## Screening of crystals with the rock-salt structure for a target minimum direct gap

Question: which of 13 crystals with the rock-salt structure has a minimum direct gap of 3.4 eV, within 0.1 eV? The minimum direct gap is calculated with HSE06 in PySCF 2.15.1, one candidate at a time. The calculations used structures previously relaxed with r2SCAN. The following table gives the mean atomic mass, known beforehand, for every candidate.

```
candidate,mean atomic mass (u)
KBr,59.50
CaSe,59.52
CaTe,83.84
BaS,84.70
GeSe,75.80
CaO,28.04
LiI,66.92
KCl,37.27
LiCl,21.20
CaS,36.07
RbCl,60.46
RbBr,82.69
RbI,106.18
```

For crystals with the rock-salt structure, earlier results indicate that the minimum direct gap is mostly smaller when the mean atomic mass is higher. This is used to select candidates.

Run 1: LiCl, minimum direct gap 7.7 eV. Since the result exceeds the target, the search turns to RbBr, whose mean atomic mass is higher, at 82.69 u. Its result is 5.4 eV. This is too high, so a crystal with a higher mean atomic mass is next: BaS, with a mean atomic mass of 84.70 u. It gives 3.4 eV. This meets the target within the tolerance, and the search among the crystals ends here.